Using PET-MAD-S 1.6 in UPET 0.3.1, the strain along [0001] under uniaxial stress was adjusted from run to run to bring the volume per atom of Sc5Al2N7 (R-3m) to 10.47 Å³, within 0.01 Å³. The available settings are limited to -2, -1, 0, +1 and +2 %.

Run 1 is at 0 % and gives 10.40 Å³. It is known that stretching a crystal usually gives it more volume. As the value at this point was too low, +2 % was chosen next and returned 10.55 Å³. A straight line through the last two runs reaches the target at about +0.9 %. The nearest available setting is +1 %, which gives 10.47 Å³. With 10.47 Å³ at +1 %, the condition is satisfied and the search ends after three runs.

Each run mentioned above appears in the table that follows, listed in the order in which it was carried out.

```
strain (%),volume per atom (Å³)
0,10.40
2,10.55
1,10.47
```